This search runs through 9 crystals of space group P3m1 that contain chlorine, one calculation at a time, until one has an effective electron mass of 0.254 mₑ, within 0.005 mₑ. All calculations use LDA in SIESTA.

Earlier calculations already provide the band gap of each candidate, as listed below.

| candidate | band gap (eV) |
|---|---|
| Mg2BrCl3 | 4.601 |
| Ag2ICl | 0.835 |
| Li4I3Cl | 4.234 |
| Cu5AuCl6 | 0.370 |
| Cu5AgCl6 | 0.685 |
| Na2CuBr2Cl | 1.876 |
| CuAgCl2 | 0.606 |
| Li2CuBr2Cl | 2.572 |
| Li3Ag3BrCl5 | 1.524 |

Previous results for crystals of space group P3m1 that contain chlorine point to a pattern. Those with a larger band gap tend to have a larger effective electron mass, and this pattern steers the search.

Starting with Cu5AgCl6, we find an effective electron mass of 0.277 mₑ. This is too high, so the next candidate should have a smaller band gap: Cu5AuCl6, with 0.370 eV. It gives 0.257 mₑ. This is close enough to the target of 0.254 mₑ, so this crystal is the one the search was looking for, found after two runs.